Finding the isotropic strain that gives BaTiO3 (cubic perovskite) a chosen energy above the undeformed crystal

The task is to find the isotropic strain at which the energy above the undeformed crystal of BaTiO3 (cubic perovskite) reaches 21 meV/atom, within 3 meV/atom. We answer this with PBEsol calculations in the unnamed code. Calculations are available only at the following settings: -3, -2.4, -1.8, -1.2 and -0.6 %.

Our first setting is -1.2 %. The result is 9 meV/atom. The next run uses -2.4 %. It was chosen because the value so far is too low and because the energy rises as the crystal is deformed further. The result is 40 meV/atom. The target lies between the results at -2.4 % and -1.2 %, so the next run is at -1.8 %, between the two. It gives 22 meV/atom. This meets the target within the tolerance, and the search is complete after three runs.